### Finding a crystal with a chosen maximum gap near the Fermi level among bismuth-doped crystals

The maximum gap near the Fermi level of 13 bismuth-doped crystals is to be calculated with r2SCAN in GPAW, one candidate at a time, until one meets 1.368 eV within 0.050 eV. The table below gives the change in volume per atom of each candidate, taken from earlier calculations.

| candidate | crystal structure | defect | change in volume (%) |
|---|---|---|---|
| Ge2SnTe3 | Cm | Bi-doped, cell of 24 atoms | −0.5 |
| SnSiO4 | P-42_1m | Bi-doped, cell of 24 atoms | 3.5 |
| MgCdHg2Se4 | Pmm2 | Bi-doped, cell of 32 atoms | 1.7 |
| Zn2TeSe | R3m | Bi-doped, cell of 28 atoms | 1.9 |
| YHSe | P-6m2 | Bi-doped, cell of 24 atoms | 3.2 |
| SiGe5N8 | Pm | Bi-doped, cell of 28 atoms | 4.7 |
| CdAs2 | I4_122 | Bi-doped, cell of 24 atoms | 2.0 |
| Si5Sn | P3m1 | Bi-doped, cell of 24 atoms | 0.4 |
| SiGe2 | I-4m2 | Bi-doped, cell of 30 atoms | 2.4 |
| K2S | antifluorite | Bi-doped, cell of 24 atoms | 5.5 |
| SiGe | wurtzite | Bi-doped, cell of 36 atoms | 2.1 |
| CdCu2SnS4 | I-42m | Bi-doped, cell of 32 atoms | 1.6 |
| Al3Ga4As7 | R3m | Bi-doped, cell of 42 atoms | 1.6 |

For bismuth-doped crystals, earlier results indicate that the maximum gap near the Fermi level is mostly larger where the change in volume per atom is larger, and the search made use of this. The first candidate is Bi-doped MgCdHg2Se4, whose maximum gap near the Fermi level comes out as 0.210 eV. Since the result lies below the target, we turn to a crystal with a larger change in volume per atom, namely Bi-doped K2S (5.5 %), which yields 1.417 eV. The search thus ends with this crystal as the one that was sought.